### Worked example: finding the pressure at which WMoS4 (C2/m) reaches a chosen volume per atom

The task: find the pressure at which WMoS4 (C2/m) has a volume per atom of 16.55 Å³, give or take 0.07 Å³. Each trial is a GFN1-xTB calculation run in tblite 0.8.0. Only the settings 0, 1.5, 3 and 6 GPa are open to us, so we work with these.

The first run, at 0 GPa, gives 17.32 Å³.

With the result too high, we use a piece of physics: pressure lowers the volume per atom. That puts the next setting at 3 GPa, and the calculation gives 16.53 Å³. This meets the target of 16.55 Å³ within the tolerance, which took two runs in all.